### Target volume per atom of Cu (hcp): scan over strain along [11-20] under uniaxial stress

This search looked for the strain along [11-20] under uniaxial stress at which Cu (hcp) had a volume per atom of 12.120 Å³, within 0.006 Å³. All runs used PBE in VASP. Calculations were possible only at 0, +1, +2 and +3 %, so the search was restricted to these settings.

The search began with a run at 0 % and a result of 12.008 Å³. The next setting followed from physics: stretching a crystal usually gives it more volume. As the value was too low, we ran +1 %, which gave 12.045 Å³.

From the last two runs, a linear estimate placed the target near +3.0 %. We used the closest available setting, +3 %, and obtained 12.122 Å³. At +3 %, the value of 12.122 Å³ met the target of 12.120 Å³. In total, three runs were needed.